Suppose we need a band gap of 1.6 eV, within 0.1 eV, and have 12 crystals of space group Pmm2 that contain arsenic to choose from. Using HSE06@PBE in GPAW, we calculate the band gap of one candidate after another. The structures used here come from an earlier relaxation with r2SCAN, a different method.

This table lists the known mean atomic mass of each candidate.

\begin{tabular}{lr}
\hline
candidate & mean atomic mass (u) \\
\hline
AlGa5As4P2 & 61.44 \\
AlInSbAs & 84.62 \\
Al4Sb3As & 68.52 \\
Al3Ga3As2P4 & 46.99 \\
GaInAsP & 72.61 \\
AlGa3Sb2As2 & 78.69 \\
Al3In3Sb5As & 92.43 \\
In3AsP2 & 80.22 \\
Al3InAs2P2 & 50.94 \\
Al5GaAs6 & 54.51 \\
Al5GaSb2As4 & 62.32 \\
AlGaAsP & 50.65 \\
\hline
\end{tabular}

In earlier results for crystals of space group Pmm2 that contain arsenic, the band gap mostly falls as the mean atomic mass rises, so a higher mean atomic mass points to a smaller band gap. This guides our choice.

Candidate one is AlGa5As4P2, and its band gap is 1.9 eV. To come down, we choose Al4Sb3As, whose mean atomic mass is higher, at 68.52 u. Its result is 1.4 eV. A linear estimate from the last two results points to a mean atomic mass near 65.69 u. The closest remaining candidate is Al5GaSb2As4, at 62.32 u, which gives 1.6 eV. That is close enough to the target of 1.6 eV, so this crystal is the answer.